Determination of the biaxial strain in the (110) plane that yields a prescribed volume per atom in B4SbP3 (P-43m)

A sequence of runs with PBE in VASP 6.6.1 is carried out to identify the biaxial strain in the (110) plane at which the volume per atom of B4SbP3 (P-43m) equals 13.69 Å³ within 0.03 Å³. The settings considered here are restricted to 0, +1, +2 and +3 %.

An initial run is made at +1 % and results in 13.46 Å³.

It is known that stretching a crystal usually gives it more volume. With the current value too low, the calculation was therefore repeated at +3 %, which yielded 13.94 Å³.

A linear estimate from the last two runs places the target near +2.0 %. The closest setting available is +2 %, and it yields 13.70 Å³.

The target is thus reached within the tolerance, and the search was completed after three runs.